## Biaxial strain in the (001) plane as a control on the density of BaMn2As2 (I4/mmm)

Which biaxial strain in the (001) plane gives BaMn2As2 (I4/mmm) a density of 6.098 g/cm³, within 0.003 g/cm³, is the question here, and calculations with CHGNet 0.3.0 in the chgnet package settle it. Only the settings -1, -0.5, 0, +0.5 and +1 % enter the calculations, so the answer must come from among them.

Starting at -0.5 %, we find 6.127 g/cm³. The value so far is too high. Since stretching a crystal usually lowers its density, the search moves to +0.5 %, which gives 6.092 g/cm³.

The target lies between the results at -0.5 % and +0.5 %, so the next run is at 0 %, between them. It gives 6.106 g/cm³. Neither 0 % nor +0.5 % brings the result within the tolerance, although the target of 6.098 g/cm³ lies between their values. The search therefore reports +0.5 % as the closest, with 6.092 g/cm³, and estimates from a straight line between the two that the target lies at about +0.29 %.

The following table collects each run in turn, from first to last.

\begin{tabular}{lr}
\hline
strain (\%) & density (g/cm³) \\
\hline
-0.5 & 6.127 \\
0.5 & 6.092 \\
0 & 6.106 \\
\hline
\end{tabular}